# Finding a target effective electron mass within crystals that contain niobium

The task is to find, among 13 crystals that contain niobium, a crystal whose effective electron mass is 2.819 mₑ, within 0.080 mₑ. Each candidate is calculated in turn with r2SCAN as implemented in VASP. Relaxation of the crystal structures had been carried out earlier, with PBE. The table below lists the band gap of the candidates, as obtained in earlier calculations.

```
candidate	structure	band gap (eV)
Na3NbO8	I-42m	3.27
Li2NbVO6	R-3	1.51
Li2TaNbO6	P4/m	2.42
Li2NbAsO6	R3	3.22
Ba2NbBiO6	Fm-3m	2.59
KNaNb2O6	R3m	2.95
TaNbAl2O8	Cm	3.49
Li2TaNbO6	R-3	3.20
Na2TaNbO6	P4/m	2.33
Sc2TaNbO8	P2	4.06
NbTl3Se4	I-43m	2.37
CsLaNb2O7	P4/mmm	2.04
Nb2MnCoSb2	R3m	0.44
```

In crystals that contain niobium, as earlier results show, those with a larger band gap mostly also have a larger effective electron mass. The search is directed accordingly.

1. Starting with Nb2MnCoSb2, we obtain an effective electron mass of 0.308 mₑ.
2. Since the result is too low, the next candidate should have a larger band gap. We choose Na3NbO8, with 3.27 eV, and obtain 2.567 mₑ.
3. The last two results define a straight line that reaches the target at a band gap of about 3.59 eV. The nearest candidate still available is TaNbAl2O8, with 3.49 eV, and its result is 2.801 mₑ.

This crystal matches the target of 2.819 mₑ within the tolerance and is the one that was looked for.